### Search over pressure for a target lattice parameter c in ZnSe (wurtzite)

This search fixes the pressure for which ZnSe (wurtzite) reaches a lattice parameter c of 6.407 Å, give or take 0.005 Å. Calculations: LDA, Quantum ESPRESSO 7.5. The setup allows runs at 0, 1, 2, 3 and 4 GPa and at no other settings.

Starting point 4 GPa. Result: 6.362 Å.

So far the value is too low, and pressure usually shortens the lattice parameters. This points to 3 GPa as the next setting. It gives 6.385 Å.

The linear estimate from the last two runs points to 2.0 GPa. We run at 2 GPa, the closest setting we have, and get 6.408 Å.

We stop at 2 GPa, where the value of 6.408 Å meets the target. The search uses three runs.

Below, every run from this note appears in the order of execution.

```
pressure (GPa)  c (Å)
4               6.362
3               6.385
2               6.408
```